Target: density of 4.4 g/cm³, tolerance 0.1 g/cm³, among 11 crystals of space group P3m1. Density is computed per candidate, using MACE-MPA-0+D3(BJ) in MACE.

Mean atomic mass is already known for all candidates:

```
candidate     mean atomic mass (u)
Si2SnC3                       35.2
Ga2SeS                        62.6
Cd2SeS                        84.0
Sn5SeS9                       64.1
Cd4Hg2SeS5                    90.8
K2NaNb3O9                     34.9
In8Se5S3                      88.1
Mo2TeS3                       69.3
ScGa2N3                       37.7
Ga2In2TeSe3                   91.7
Mg2Zn4Te3Se3                  77.5
```

For crystals of space group P3m1, a higher mean atomic mass has mostly gone with a higher density in earlier results. That trend steers the selection. Cd4Hg2SeS5 is run first and gives 5.8 g/cm³. This is too high, so a crystal with a lower mean atomic mass comes next: K2NaNb3O9, whose mean atomic mass is 34.9 u. It gives 4.4 g/cm³. This crystal meets the target within tolerance. The search stops here.